We are looking among 13 crystals that contain copper for one with a density of 5.743 g/cm³, give or take 0.200 g/cm³. Each candidate is calculated separately with PBEsol in CP2K 2026.2. For all candidates the mean atomic mass is known in advance:

| candidate | structure | mean atomic mass (u) |
|---|---|---|
| Cu5PdSn2 | Pmm2 | 82.70 |
| Cu2GeSe3 | Cm | 72.77 |
| TaCu3Te4 | P-43m | 110.25 |
| Cu3Pt | C2/m | 96.43 |
| AlCuW2O8 | C2/c | 48.85 |
| Cu4AgSn | C2 | 80.13 |
| InNiCu2 | P4/mmm | 75.15 |
| NbCu2BrN2 | P-6m2 | 54.65 |
| GaInCu2O4 | P-3m1 | 46.95 |
| LaTi2CuO6 | P4/mmm | 39.42 |
| MgCuBi | half-Heusler | 98.94 |
| Cu2AsCl | P3m1 | 59.37 |
| Al5NiCu | Cm | 36.74 |

The choice follows a trend seen for crystals that contain copper. Earlier results show that a higher mean atomic mass mostly comes with a higher density.

1. For TaCu3Te4, the first candidate, the density is 7.122 g/cm³.
2. Too high. We move to a lower mean atomic mass and take MgCuBi, with 98.94 u, which gives 7.479 g/cm³.
3. MgCuBi broke the pattern and moved away from the target. Mean atomic mass is only a guide, and we continue the search. Since that is too high, we choose Cu4AgSn, with a lower mean atomic mass of 80.13 u, and obtain 9.325 g/cm³.
4. The result for Cu4AgSn moved away from the target, against the rule of thumb, so mean atomic mass is not all that counts. We continue. Since that is too high, we choose LaTi2CuO6, with a lower mean atomic mass of 39.42 u, and obtain 5.697 g/cm³.

So this crystal is the one we were looking for.